Setting the band gap of FeP2 (Pnnm) through the biaxial strain in the (001) plane

The band gap of FeP2 (Pnnm) is to be brought to 0.345 eV, within 0.010 eV. The required biaxial strain in the (001) plane is found by runs with G0W0@PBE, done in VASP. Relaxation of the structures was done beforehand, with PBEsol. Available settings: 0, +1.5, +3 and +4.5 %. No other settings can be run.

At 0 %, a first value of 0.542 eV is obtained.

Too high a value was returned by the first run. That run had been made at an extreme setting. For this reason the remaining candidates all lie on one side, and +3 % is taken next. The result is 0.349 eV. The result is close enough to 0.345 eV, and the search is complete.